Sought is a crystal among 15 crystals of space group Cc whose formation energy is -0.355 eV/atom (within 0.060 eV/atom). Candidates are calculated one after the other with PBE, using Quantum ESPRESSO. From earlier calculations, the following values of volume per atom are available for the candidates:

| candidate | volume per atom (Å³) |
|---|---|
| NbSbO5 | 12.3 |
| NaHgAsS3 | 24.9 |
| YGaInN3 | 15.0 |
| SiGeN2O | 13.2 |
| Ga3P2N | 17.3 |
| ZrSiN2O | 15.6 |
| Sr2Hf2Pb2Bi | 30.7 |
| BaSbCl | 38.1 |
| NbBiO5 | 13.4 |
| NbAsO5 | 12.6 |
| In4AsP3 | 27.1 |
| BaLiB3S6 | 23.3 |
| LiAsSe2 | 22.6 |
| AgHgAsS3 | 23.6 |
| Ga3AsP2 | 21.7 |

For crystals of space group Cc, earlier results indicate that the formation energy is mostly higher when the volume per atom is larger. This trend was applied when selecting candidates. For YGaInN3, the first candidate, a formation energy of -0.606 eV/atom is calculated. With the result below the target, Ga3P2N is calculated next, as its volume per atom of 17.3 Å³ is larger. This yields -0.326 eV/atom. This crystal is therefore the one that was sought, and the search ends after two runs.